## Looking through point defects in crystals that contain calcium for a given substitution energy

So here's the problem: of 11 point defects in crystals that contain calcium, which one has a substitution energy of 4.99 eV, to within 0.30 eV? We'll compute the substitution energy one candidate at a time, with r2SCAN+rVV10 in the unnamed plane-wave code.

The table below lists the change in volume per atom for every candidate, taken from earlier calculations.

```
candidate,crystal structure,defect,change in volume (%)
CaWO4,I4_1/a,"Bi-doped, cell of 48 atoms",0.6
CaAl2O4,P2_1/m,"Ti-doped, cell of 56 atoms",1.3
CaP,P-62m,"Pb-doped, cell of 36 atoms",2.4
CaRh2,cubic Laves,"Ni-doped, cell of 24 atoms",-0.9
CaMo2PbO8,I-4,"Ta-doped, cell of 24 atoms",-3.5
CaV2O6,C2/m,"Se-doped, cell of 54 atoms",4.6
CaSc2O4,Cmcm,"Y-doped, cell of 42 atoms",-0.3
Ca2SiO4,I4/mmm,"Se-doped, cell of 35 atoms",8.4
CaNiGe,P4/nmm,"Ga-doped, cell of 24 atoms",0.5
CaMnBiAs,I4/mmm,"Fe-doped, +3% biaxial strain in the (001) plane, cell of 40 atoms",-0.7
CaAl2Ni3,P6/mmm,"Ba-doped, cell of 36 atoms",1.9
```

So for point defects in crystals that contain calcium, the earlier results suggest a rule: when the change in volume per atom is larger, the substitution energy is mostly higher too. We use that to pick candidates. Let's begin with Ni-doped CaRh2. Its substitution energy is 0.23 eV. The value is below the target, so we move to Pb-doped CaP, with its larger change in volume per atom of 2.4 %. It gives 2.61 eV. If we draw a straight line through the last two points, the target sits at a change in volume per atom near 5.7 %. The closest remaining candidate is Se-doped CaV2O6, at 4.6 %, which gives 3.40 eV. Too low. We go to a larger change in volume per atom and take Se-doped Ca2SiO4, whose change in volume per atom is 8.4 %. That gives 8.24 eV. Think of it as an interval on the number line, from 4.6 % to 8.4 %. That's where the change in volume per atom ought to be, given the results and the rule behind the search. Every untried candidate lies outside it. The nearest point we actually reached is Se-doped CaV2O6, at 3.40 eV, so the search ends there.